The target is a band gap of 1.5 eV, within 0.1 eV, and the candidates are 13 crystals of space group P-43m. Calculations with r2SCAN in GPAW 26.7.0 are run for one of them at a time.

From earlier calculations we already know the formation energy of every candidate. They are collected here.

```
candidate  formation energy (eV/atom)
Si3Ge5                          0.018
Si4GeSn3                        0.137
In4SbAs3                       -0.342
Ti3SiC4                        -0.219
Hf4GeSn3                        0.576
Si3SnC4                         0.027
TaSi3Ge4                        0.410
CaYCu3S4                       -0.995
SiGe7                           0.008
Cu3SbS4                        -0.327
Mg3ZnTe4                       -0.923
Ca4Cl5F3                       -3.079
Nb2Cd3Sb4                       0.187
```

Earlier results for crystals of space group P-43m show that those with a higher formation energy mostly have a smaller band gap, and this guides the choice.

Our first choice is In4SbAs3. The result is 0.0 eV. Too low. The next candidate, CaYCu3S4, has a lower formation energy of -0.995 eV/atom and gives 1.6 eV. This crystal satisfies the requirement, and we can stop after two runs.